**Locating a specified density of states near the Fermi level among crystals that contain indium**

Among 14 crystals that contain indium, one with a density of states near the Fermi level of 0.11 states/eV per atom, within 0.02 states/eV per atom, is sought. Calculations use r2SCAN in VASP, one candidate per run.

Mean nearest-neighbour distance for each candidate, from earlier calculations:

| candidate | structure | mean nearest-neighbour distance (Å) |
|---|---|---|
| Li2InRh | F-43m | 2.716 |
| AlIn4Sb4As | R-3m | 2.919 |
| InS | NiAs type | 2.832 |
| In6Rh | P4/mmm | 2.902 |
| Mg2InTl | F-43m | 3.180 |
| InAg2Au | P3m1 | 2.907 |
| Ga3InSbN3 | Cm | 2.021 |
| LaIn | CsCl type | 3.428 |
| Sc2InP3 | P-6m2 | 2.690 |
| Be3InSb2P | P-6m2 | 2.386 |
| AlInBi2 | R3m | 2.805 |
| Zr6In2Ni | P-62m | 2.844 |
| In2BAs3 | P3m1 | 2.367 |
| InAg | Fd-3m | 3.013 |

Earlier results for crystals that contain indium show that a larger mean nearest-neighbour distance mostly goes with a higher density of states near the Fermi level. This guides the choice among crystals that contain indium.

1. The search starts with AlIn4Sb4As, which gives 0.58 states/eV per atom.
2. Since the value exceeds the target, In2BAs3 is chosen next for its smaller mean nearest-neighbour distance of 2.367 Å. Result: 0.05 states/eV per atom.
3. From a straight line through the two latest results, the target corresponds to a mean nearest-neighbour distance of about 2.429 Å. The next candidate is Be3InSb2P, at 2.386 Å, with a result of 0.23 states/eV per atom.

The mean nearest-neighbour distance window set by the results and the search rule, 2.367 Å to 2.386 Å, contains no untried candidate, so the search ends without a match. The closest result was for In2BAs3, which gave 0.05 states/eV per atom.